Aim: find the pressure at which Hf2TiVO8 (Pmm2) has a lattice parameter a of 3.818 Å, within 0.001 Å. The runs use r2SCAN in VASP 6.6.1. Runs can only be done at 0, 1.5, 3 and 4.5 GPa. Nothing in between is available.

We begin at 0 GPa, which gives 3.832 Å. Because pressure usually shortens the lattice parameters, and the current value is too high, 1.5 GPa is the setting to try next. It gives 3.827 Å.

The last two runs, joined by a straight line, point to roughly 4.2 GPa. Running at 4.5 GPa, the nearest available, gives 3.818 Å. Inside the tolerance, so no further runs are needed. Three runs in all.